Picking a crystal with a given formation energy from crystals that contain aluminium

Goal: among 10 crystals that contain aluminium, find one whose formation energy is −0.1714 eV/atom, allowing 0.0300 eV/atom either way. We run MACE-MPA-0 in MACE 0.3.16 for one candidate at a time.

The table below lists the volume per atom for each candidate, as found in earlier calculations.

| candidate | structure | volume per atom (Å³) |
|---|---|---|
| Zr2Ti2Al3Ga | P2/m | 17.633 |
| La2Al8Ni | P4/mmm | 19.959 |
| AlGaCu2O4 | P-3m1 | 10.862 |
| Ti2Al3C4 | P6_3/mmc | 10.911 |
| ScAlGaBN4 | Aem2 | 10.205 |
| Al2Ga3InSb6 | P3m1 | 30.836 |
| AlIn4AsP4 | Imm2 | 25.915 |
| Al2GaAs2P | Imm2 | 22.531 |
| AlCd2AgTe4 | P1 | 34.501 |
| Al2Cu | antifluorite | 16.150 |

Among crystals that contain aluminium, a larger volume per atom has mostly gone together with a higher formation energy in earlier results, which helps guide the choice here.

We start with Al2GaAs2P, which gives −0.4806 eV/atom. To bring the value up, we choose a crystal with a larger volume per atom, namely AlIn4AsP4 (25.915 Å³). The result is −0.2918 eV/atom. A linear estimate based on the last two results lands at a volume per atom of about 28.073 Å³. The nearest remaining candidate, Al2Ga3InSb6 (30.836 Å³), gives −0.1484 eV/atom. The result falls inside the tolerance, so this crystal is the one we were after.